The strain along [010] under uniaxial stress at which EuZnAlP2 (P2_1/m) reaches a given volume per atom

The task here is to find the strain along [010] under uniaxial stress at which the volume per atom of EuZnAlP2 (P2_1/m) comes to 20.329 Å³, within 0.005 Å³. We answer it by calculation with SevenNet-0 in SevenNet. Calculations are available only at the following settings: 0, +0.75, +1.5 and +2.25 %.

At 0 %, the starting point, the result is 20.260 Å³. The value so far is too low. Since stretching a crystal usually gives it more volume, the next setting lies on the side that corrects this, and it is +0.75 %. It gives 20.293 Å³.

A linear estimate from the last two runs places the target near +1.57 %. We take the nearest available setting, +1.5 %, and obtain 20.326 Å³. This is close enough to the target, and no further run is needed.

It is useful to see the whole sequence at once, and the table below gives each run in the order in which it was made.

| strain (%) | volume per atom (Å³) |
|---|---|
| 0 | 20.260 |
| 0.75 | 20.293 |
| 1.5 | 20.326 |